We want the strain along [100] under uniaxial stress at which Ga4InP5 (Imm2) has a band gap of 0.96 eV, to within 0.01 eV. The runs below use PBE in Quantum ESPRESSO. Keep in mind that the calculations are available at 0, +1.5, +3 and +4.5 % and at no other settings.

We start at 0 %. This gives 1.18 eV. Starting from an extreme setting, the first result was too high. Settings on that side are exhausted by definition, so we move inward to +1.5 %. The result there is 1.17 eV. We moved toward the target but did not reach it, so we continue to +3 %. The result is 1.06 eV. From a linear estimate through the last two points, the target should be reached at roughly +4.4 %. Running at the nearest setting, +4.5 %, gives 0.96 eV. That result is close enough to the target, and the search ends.